Calculations with EAM in LAMMPS 22 Jul 2025 were run on 8 crystals of two elements, one at a time, to find one whose Debye temperature reached 294.11 K within 7.00 K.

The table below records the mean nearest-neighbour distance of the candidates, taken from earlier calculations.

| candidate | structure | mean nearest-neighbour distance (Å) |
|---|---|---|
| WMo | Cmmm | 2.74 |
| Co11Pd3 | P3m1 | 2.51 |
| Al3Ni | Cu3Au type | 2.69 |
| AlPd3 | Cu3Au type | 2.78 |
| Au3Pb | Cu3Au type | 3.05 |
| AgPt | NiAs type | 2.74 |
| Co3Cu | P-6m2 | 2.50 |
| Fe5Pd | P-3m1 | 2.56 |

Earlier results for crystals of two elements showed that those with a larger mean nearest-neighbour distance mostly had a lower Debye temperature. This guided the choice of candidates.

Run 1 was on Fe5Pd. The Debye temperature came to 314.06 K.

Result too high. Moved to a larger mean nearest-neighbour distance with Al3Ni (2.69 Å): 555.25 K.

Al3Ni went the wrong way, against the rule of thumb. The mean nearest-neighbour distance evidently did not decide the result alone. Continued. Result too high. Moved to a larger mean nearest-neighbour distance with Au3Pb (3.05 Å): 129.65 K.

The last result was below the target. Next was AlPd3, chosen for its smaller mean nearest-neighbour distance of 2.78 Å, and it gave 289.82 K.

That matched the target of 294.11 K within the tolerance, and the search among crystals stopped here.